A search among crystals of the CsCl type for a chosen volume per atom

The question was which of 9 crystals of the CsCl type had a volume per atom of 21.32 Å³, within 0.50 Å³. The volume per atom was calculated with PBE in VASP, one candidate at a time.

Before the search, the mean atomic mass of every candidate was available. These values are listed in the table that follows.

| candidate | mean atomic mass (u) |
|---|---|
| LaB | 74.86 |
| GaCo | 64.33 |
| WTe | 155.72 |
| HfOs | 184.36 |
| DyAl | 94.74 |
| InH | 57.91 |
| BeAs | 41.97 |
| ScBi | 126.97 |
| CdTe | 120.00 |

For crystals of the CsCl type, earlier work had found that the volume per atom tended to be larger when the mean atomic mass was higher. This served as a guide in choosing candidates.

The search began with InH, which gave 16.16 Å³. This was too low, so a crystal with a higher mean atomic mass was taken next: DyAl, whose mean atomic mass was 94.74 u. It gave 23.72 Å³. By a linear estimate through the last two results, the target lay at a mean atomic mass of about 83.05 u. Of those not yet calculated, LaB, at 74.86 u, came closest. It gave 19.86 Å³. After three runs, the search was brought to a close with no crystal found. The results gathered up to that point, read according to the guiding rule, placed the mean atomic mass of the sought crystal between 74.86 u and 94.74 u. No remaining candidate had a value in that interval, and the closest result had been 19.86 Å³ for LaB.